# The minimum direct gap of crystals of four elements: finding a match to a target

One at a time, 9 crystals of four elements are calculated with G0W0@PBE in ABINIT until one has a minimum direct gap of 1.82 eV, within 0.10 eV. The structures were relaxed beforehand with PBE. The candidates and their known mean atomic mass are as follows:

```
candidate  structure  mean atomic mass (u)
La2BiClF2       P4mm                    93
K2Ca2BiAs       P4mm                    74
CaGaSiH         P3m1                    35
ScGaInN3        P3m1                    45
ScAlGaN3        P3m1                    31
K2Na2PBr        P4mm                    39
KNbSO2          P4mm                    39
RbPbIBr2      P4/mmm                   116
Na2H2SO           Pm                    16
```

Among crystals of four elements, a higher mean atomic mass mostly goes with lower values of minimum direct gap, according to earlier results. The search uses this.

First comes ScGaInN3, which gives 1.36 eV. Too low. Moving to a lower mean atomic mass, the next candidate is CaGaSiH (35 u), which yields 1.87 eV. Being close enough to 1.82 eV, this crystal ends the search.